Among 13 sheets that contain tellurium, we look for one with an interlayer binding energy of 0.446 J/m² ± 0.010 J/m². Candidates are calculated one by one with PBE+D3(BJ) in VASP. Each candidate's layer spacing, as found in earlier calculations, is given in the table.

| candidate | form | layer spacing (Å) |
|---|---|---|
| Bi2TeSe2 | parallel, Se over Bi | 10.08 |
| Sb2TeSe2 | turned 180°, Se over Te | 10.61 |
| InSbTe2Se | parallel, Te over Te | 10.60 |
| ZrTeSe | parallel, Se over Se | 6.36 |
| InBiTe2Se | turned 180°, Te over Se | 9.91 |
| SnTeSe | turned 180°, Te over Se | 7.17 |
| HfTe2 | parallel, Te over Te | 7.37 |
| MoTeSe | turned 180°, Se over Mo | 6.61 |
| MnBi2Te4 | parallel, Te over Te | 14.59 |
| GaInTe2 | parallel, Te over Ga | 8.53 |
| BiSbTe2Se | turned 180°, Te over Sb | 10.05 |
| Sb2Te2Se | parallel, Se over a deeper Te | 9.78 |
| MoTeS | turned 180°, S over Mo | 6.45 |

Since earlier results for sheets that contain tellurium mostly pair a larger layer spacing with a lower interlayer binding energy, the search is guided by the layer spacing.

1. The first candidate is BiSbTe2Se. Its interlayer binding energy comes out as 0.413 J/m².
2. The value falls short of the target, so the choice moves to a smaller layer spacing. Sb2Te2Se (9.78 Å) gives 0.451 J/m².

With this result the target 0.446 J/m² is met, and this crystal is the answer.